To locate the shear strain between [010] and [100] giving a maximum zone-centre phonon frequency without LO shift of 222 cm⁻¹ (within 2 cm⁻¹) for CoCuAgSn (Pmmm), a series of HSE06 calculations was run in the unnamed code. The grid of settings comprised 0, +1.5, +3 and +4.5 % only.

Starting at +1.5 %, we obtained 212 cm⁻¹.
The value was too low. To establish which way to proceed, a second run was carried out at 0 %, with the result 208 cm⁻¹.
A straight line through the last two runs reached the target at about +5.2 %. The nearest available setting was +4.5 %, which gave 227 cm⁻¹.
The straight line through the previous two runs crossed the target at about +3.3 %. At +3 %, the setting nearest to this, the value was 219 cm⁻¹.
No setting met the tolerance. The target of 222 cm⁻¹ lay between the results for +3 % and +4.5 %, which are neighbouring settings, but neither result was close enough. The closer one was +3 %, with 219 cm⁻¹. Linear interpolation between the two results placed the target at about +3.6 %.